Among 8 crystals of three elements, one with a minimum optical phonon frequency within 5 cm⁻¹ of 94 cm⁻¹ is sought. Calculations are performed with PBEsol in Quantum ESPRESSO 7.5 for a single candidate at a time.

The candidates and their bulk modulus, as known from earlier calculations, are given in the table below.

```
candidate     structure  bulk modulus (GPa)
B2PN             Pmn2_1               227.9
KLaS2              R-3m                40.6
CaSiO3             R-3c                77.0
SrZnO2             R-3m                65.4
Zn2BeS3            Imm2                84.8
YInN2              P3m1               112.9
LiAl2Ir         Heusler               145.1
VCoSi      half-Heusler               209.6
```

Earlier results for crystals of three elements show that those with a higher bulk modulus mostly have a higher minimum optical phonon frequency. This guides the choice of candidates.

1. The search begins with LiAl2Ir, which gives 210 cm⁻¹.
2. This is too high, so a crystal with a lower bulk modulus is taken next. The choice is KLaS2, with a bulk modulus of 40.6 GPa, and it gives 95 cm⁻¹.

This result matches the target within the tolerance, so the crystal is the one being looked for. The search required two runs.